Which of these 8 crystals that contain indium has a band gap of 0.9 eV, give or take 0.1 eV? One candidate at a time, PBE calculations in the unnamed plane-wave code answer that. Below is the mean atomic mass of each candidate, which is known in advance.

```
candidate    structure  mean atomic mass (u)
In3Cu2Ag2Sn       Pmm2                 100.8
La4InSi4Sn        P4/m                  90.2
InPb         CsCl type                 161.0
InAu2Sb         P2_1/m                 157.6
HfTiInCuO6          R3                  50.1
ScIn3O6             R3                  48.5
ZrIn3N4          Pm-3m                  61.5
ScInO3             R32                  41.6
```

To pick the next candidate, it helps that earlier results for crystals that contain indium show the band gap mostly falling as the mean atomic mass rises: a higher mean atomic mass tends to mean a smaller band gap.

1. For In3Cu2Ag2Sn, the first candidate, the calculation gives 0.0 eV.
2. Too low. Moving to a lower mean atomic mass, the next candidate is ZrIn3N4 at 61.5 u, giving 0.0 eV.
3. To bring the value up, ScInO3 is next, as its mean atomic mass is lower (41.6 u). The result is 2.8 eV.
4. Based on a straight line through the previous two results, a mean atomic mass of about 55.1 u should do it. That makes HfTiInCuO6 (50.1 u) the best choice left, and it gives 1.1 eV.

After four runs, I have to report no hit. The guiding rule, together with what the runs gave, puts the mean atomic mass of the wanted crystal between 50.1 u and 61.5 u, with 0.9 eV as the aim. No candidate left untried falls there. Nearest was HfTiInCuO6, with 1.1 eV.